### Selecting among crystals of space group Ima2 by their band gaps

The aim is to find, among 10 crystals of space group Ima2, one with a band gap of 5.588 eV to within 0.200 eV. I compute the band gap for one candidate at a time using PBE in Quantum ESPRESSO 7.5. For the crystal structures, I relied on a prior relaxation performed with PBEsol.

Each candidate's mean atomic mass is known in advance, as listed in the following table.

| candidate | mean atomic mass (u) |
|---|---|
| SnSiO4 | 35.1 |
| Pb2TeS | 143.5 |
| Ta3CN2 | 97.1 |
| Hg2TeS | 140.2 |
| Cs2SiAsP | 80.0 |
| TiSiO4 | 23.3 |
| HfSnN2 | 81.3 |
| SiO2 | 20.0 |
| CO2 | 14.7 |
| GeSnN2 | 54.8 |

Since earlier results for crystals of space group Ima2 mostly pair a higher mean atomic mass with a smaller band gap, I use the mean atomic mass to pick which candidate to try. The first candidate is CO2, for which I obtain 7.131 eV. The result exceeds the target. I therefore choose SnSiO4, whose mean atomic mass is higher at 35.1 u, and obtain 2.540 eV. The last two results, joined by a straight line, place the target at a mean atomic mass of roughly 21.6 u. I take SiO2, whose mean atomic mass of 20.0 u is closest, and obtain 5.693 eV. I find the target of 5.588 eV met by SiO2, with 5.693 eV, after three runs.